## Adjusting the share of N replaced by P to reach a required lattice parameter a of InN (wurtzite)

The aim is to find the share of N replaced by P that brings the lattice parameter a of InN (wurtzite) to 3.69 Å, with a tolerance of 0.03 Å. Runs were done with PBEsol in Quantum ESPRESSO 7.5. Calculations can be carried out at 0, 25, 50, 87.5 and 100 % only.

The first run, at 0 %, gives 3.53 Å. The first run was made at an extreme of the available settings, and its result was too low. Only settings on one side therefore remain, so 50 % was tried next. This gave 3.83 Å. From a straight line through the two most recent results, the target should be met near 27 %. The run was made at 25 %, the nearest possible setting, giving 3.68 Å. With this, the tolerance is satisfied and the search was stopped.